Among 8 crystals that contain lanthanum, we look for one with a minimum direct gap of 1.12 eV, within 0.10 eV. Each candidate is calculated in turn with r2SCAN in VASP 6.6.1. The table lists the formation energy of every candidate, taken from earlier calculations.

```
candidate           formation energy (eV/atom)
LaInO3 (Pnma)                           -2.848
LaScAl2O6 (Imm2)                        -3.569
LaScB2S6 (R-3)                          -1.361
LaSc2AlN4 (I-4m2)                       -1.417
LaLuSc2O6 (I-42m)                       -3.718
LaMgNO (P4/mmm)                         -1.964
La2TiZnO6 (R-3)                         -3.318
La2YSc3O9 (P4/mmm)                      -3.590
```

The choice of candidate follows a pattern seen earlier for crystals that contain lanthanum. Where the formation energy is higher, the minimum direct gap is mostly smaller.

1. The calculation for La2TiZnO6, the first candidate, gives 3.48 eV.
2. This is too high, so a crystal with a higher formation energy is next: LaSc2AlN4, with -1.417 eV/atom. It gives 0.19 eV.
3. The last two results, joined by a straight line, reach the target at a formation energy of about -1.954 eV/atom. Next comes LaMgNO, the closest left at -1.964 eV/atom, which gives 1.14 eV.

That settles the search: this crystal is the one wanted.